Which of these 13 crystals that contain niobium comes to an effective hole mass of 1.95 mₑ within 0.06 mₑ? Candidates are taken one at a time, with r2SCAN calculations in the unnamed plane-wave code. For each candidate, the band gap from previous calculations is listed below.

<table>
<tr><th>candidate</th><th>structure</th><th>band gap (eV)</th></tr>
<tr><td>Nb2Pd3S8</td><td>Pbam</td><td>0.82</td></tr>
<tr><td>NbAuN2</td><td>R-3m</td><td>0.37</td></tr>
<tr><td>TaNbAg2O6</td><td>R-3</td><td>1.89</td></tr>
<tr><td>NbBiO4</td><td>Cmc2_1</td><td>2.76</td></tr>
<tr><td>NbAlPb2O6</td><td>Amm2</td><td>2.36</td></tr>
<tr><td>Lu3NbO7</td><td>Pnma</td><td>3.24</td></tr>
<tr><td>ScNbO4</td><td>Cmmm</td><td>2.58</td></tr>
<tr><td>LiNb2HO6</td><td>R3</td><td>3.49</td></tr>
<tr><td>Sr2Nb2O7</td><td>C2/m</td><td>4.54</td></tr>
<tr><td>NbGaPb2O6</td><td>Amm2</td><td>2.55</td></tr>
<tr><td>Li2NbVO6</td><td>P4/m</td><td>1.01</td></tr>
<tr><td>CsNbWO6</td><td>Imma</td><td>3.13</td></tr>
<tr><td>LiNbO3</td><td>R3c</td><td>4.01</td></tr>
</table>

For crystals that contain niobium, earlier data show a larger effective hole mass mostly accompanying a larger band gap. That trend informs which candidate comes next. First up is NbGaPb2O6, which gives 0.60 mₑ. Since that is too low, Sr2Nb2O7 is run next for its larger band gap (4.54 eV). It gives 1.99 mₑ. This crystal meets the target of 1.95 mₑ, so no further candidates need checking.